Which of 12 crystals that contain titanium has a Young's modulus of 231.43 GPa, to within 8.00 GPa? We calculate the Young's modulus for one candidate at a time, using SevenNet-0 in SevenNet 0.13.0.

The mean nearest-neighbour distance of every candidate is already known from earlier calculations, and the values are collected in the following table.

```
candidate	mean nearest-neighbour distance (Å)
Ti3Co3SiGe2 (P-6)	2.423
Ti3V3Si2Ge (P-6)	2.508
ZrTiMoN3 (I4mm)	2.129
Ti3Co2Mo (Fmm2)	2.506
Ti4CrN5 (Immm)	2.081
TiVMoN3 (P3m1)	2.075
HfTi2N3 (Immm)	2.161
Ti2InN3 (P-3m1)	2.175
ZrTiCN (P4/mmm)	2.212
MgTiO3 (R-3c)	1.978
TiFeSb (half-Heusler)	2.559
TiTaW2 (Heusler)	2.776
```

Earlier results for crystals that contain titanium show that mean nearest-neighbour distance and Young's modulus mostly move in opposite directions, so that a larger mean nearest-neighbour distance tends to go with a smaller value of Young's modulus. We use this to guide the choice among the candidates.

1. We start with ZrTiMoN3, for which the calculation gives 187.19 GPa.
2. This is too low, so we turn to a crystal with a smaller mean nearest-neighbour distance: MgTiO3, whose mean nearest-neighbour distance is 1.978 Å. It gives 228.08 GPa.

The result meets the condition, so this is the crystal sought, found after two runs.